How the mean nearest-neighbour distance of ZrZn4Sb2As2 (P4/mmm) responds to biaxial strain in the (001) plane

The aim is to find the biaxial strain in the (001) plane at which the mean nearest-neighbour distance of ZrZn4Sb2As2 (P4/mmm) reaches 2.633 Å, within 0.003 Å. Calculations with PBEsol in the unnamed code answer this. The set of possible settings was limited to -3, -1.5, 0, +1.5 and +3 %.

A first calculation at 0 % returns 2.649 Å. The result so far is too high. It is known that stretching a crystal usually moves its atoms apart. The next run therefore uses −3 %. It gives 2.622 Å. The last two runs suggest, on a straight line, a setting of about −1.8 %. The closest available choice is −1.5 %, which gives 2.635 Å. This is close enough to the target value of 2.633 Å. The search therefore ends.